Which of 12 crystals of space group P-3m1 has a volume per atom of 13.69 Å³, within 0.60 Å³? The volume per atom is calculated with PBE in the unnamed code, one candidate at a time.

Listed below is the mean atomic mass, already available, for each candidate.

```
candidate    mean atomic mass (u)
Si3Bi2TeSe2                  98.5
NiPdIrWMo                   127.4
B6I                          27.4
InCdS2                       72.8
Hg2Te3                      156.8
Ti2Si3                       36.0
As2F3                        41.4
Na2F3                        20.6
Nb2PdSe4                     86.9
Mo3H                         72.2
Mg2Si3N3                     21.9
Mg5Se2                       39.9
```

The choice is guided by earlier results for crystals of space group P-3m1. In these, a higher mean atomic mass mostly accompanies a larger volume per atom.

For the first candidate, Ti2Si3, the calculated volume per atom is 16.30 Å³.

This is too high, so a crystal with a lower mean atomic mass is next: Na2F3, with 20.6 u. It gives 13.52 Å³.

The result matches the target of 13.69 Å³ within the tolerance. This crystal is the one looked for.